# Search among crystals of three elements for a given formation energy

Search among 11 crystals of three elements for a formation energy of −2.132 eV/atom, within 0.050 eV/atom. Each candidate is calculated separately with MACE-MPA-0, using MACE. Previous calculations provide the mean nearest-neighbour distance of all candidates. They are collected in the following table.

```
candidate	mean nearest-neighbour distance (Å)
Ti3WSi4 (Pmmm)	2.564
Pt2SiGe (P2_1/c)	2.465
AlCu5Au2 (I4/mmm)	2.578
Al2Cu3Ir3 (R-3m)	2.580
Na4PtO4 (I4/m)	2.117
Pd6Si2Ge (P-62m)	2.486
In4Si3O12 (I-43d)	1.754
V6FeGe (Pm-3)	2.319
In6GeS (P-6m2)	2.725
Ag3PSe4 (Pmn2_1)	2.406
GaAuO2 (P6_3/mmc)	2.055
```

For crystals of three elements, earlier results indicate that the formation energy is mostly higher where the mean nearest-neighbour distance is larger. The choice of candidates follows this trend.

For V6FeGe, the first candidate, the calculated formation energy is −0.235 eV/atom. To lower the result, In4Si3O12 is taken next, with a smaller mean nearest-neighbour distance of 1.754 Å. It gives −2.134 eV/atom. This is the crystal that was looked for. The search took two runs.